Among 9 films that contain arsenic, we look for an ionisation energy of 5.16 eV, within 0.01 eV, and run PBE in GPAW on one candidate at a time. Before these calculations, we relax the crystal structures with LDA.

Each candidate already has a calculated band gap, shown in the table.

| candidate | crystal structure | film | band gap (eV) |
|---|---|---|---|
| Ga2SbAs(11-20) | – | 8 Å, As at the surface | 1.234 |
| Ga4SbAsP2(11-20) | – | 8 Å, As at the surface | 0.971 |
| Al2Ga2In2As5N(11-20) | – | 8 Å, N at the surface | 1.020 |
| Ga3As2P(10-10) | – | 10 Å, P at the surface | 1.307 |
| GaAs(10-10) | – | 10 Å, As at the surface | 1.093 |
| Ga3As2N(10-10) | – | 10 Å, N at the surface | 0.232 |
| GaIn2AsP2(010) | Imm2 | 12.2 Å | 1.050 |
| AlGaSbAs(11-20) | R3m | 8.3 Å | 0.805 |
| In3AsP2(11-20) | P3m1 | 4.2 Å | 1.734 |

Earlier work on films that contain arsenic shows the ionisation energy mostly rising together with the band gap, so candidates with a larger band gap are expected to have a higher ionisation energy. We begin with GaIn2AsP2(010), which gives 4.95 eV. The result falls short of the target. We therefore pick In3AsP2(11-20), whose band gap is larger at 1.734 eV, and obtain 5.16 eV. This crystal meets 5.16 eV, and the search concludes.